Screening films with (001) faces for a chosen electron affinity

We have 11 films with (001) faces, and we want the one whose electron affinity comes to 2.738 eV, give or take 0.100 eV. Each candidate gets its own r2SCAN calculation in VASP.

Earlier calculations give us the band gap of every candidate, as listed here:

```
candidate       crystal structure    film  band gap (eV)
ZnSi2SnO6(001)               C2/c  10.2 Å            3.2
KTcO4(001)                 I4_1/a   9.4 Å            3.8
OsS2(001)                    Pa-3   5.6 Å            0.9
NaBF4(001)                   Cmcm  10.4 Å            8.9
SiGeO4(001)               P-42_1m  16.7 Å            1.6
Na3SbS4(001)                I-43m  14.2 Å            2.6
CaSO4(001)                   Cmcm  14.0 Å            6.4
HfO2(001)                  P2_1/c   7.9 Å            4.7
NbAlO4(001)                  C2/m  12.3 Å            3.7
CsI(001)                rock salt   7.8 Å            4.6
SiN2(001)                    Pa-3  11.1 Å            3.9
```

To choose the next candidate, we lean on earlier results for films with (001) faces, which show that those with a larger band gap mostly have a smaller electron affinity.

1. Starting with ZnSi2SnO6(001), the electron affinity is 3.035 eV.
2. The result exceeds the target. The next choice, NbAlO4(001), has a larger band gap of 3.7 eV and gives 3.439 eV.
3. With NbAlO4(001) we actually got further from the target, which the rule of thumb didn't predict. Clearly the band gap doesn't decide everything. Being above the target, this result points to a larger band gap. HfO2(001), with 4.7 eV, was therefore calculated next and gives 2.785 eV.

This result is close enough to 2.738 eV, which makes it the crystal we were after.